At which biaxial strain in the (111) plane does the in-plane stress of Li2AuSn (F-43m) reach 1.927 GPa, within 0.400 GPa? To answer this I ran calculations with r2SCAN in VASP 6.6.1. Runs are possible only at the following settings: -2.4, -1.2, +1.2 and +2.4 %.

The starting point was -2.4 %, where the result was -3.792 GPa. It is known that more stretching needs more tensile stress. As the value was too low, the next run used -1.2 %, and the result was -1.784 GPa. A linear estimate from the last two runs places the target at about +1.0 %. I ran the nearest available setting, +1.2 %, and obtained 1.931 GPa. With this result the target is met within the tolerance, after three runs.

For completeness, the table below gives every run, in the order in which it was carried out.

```
strain (%),in-plane stress (GPa)
-2.4,-3.792
-1.2,-1.784
1.2,1.931
```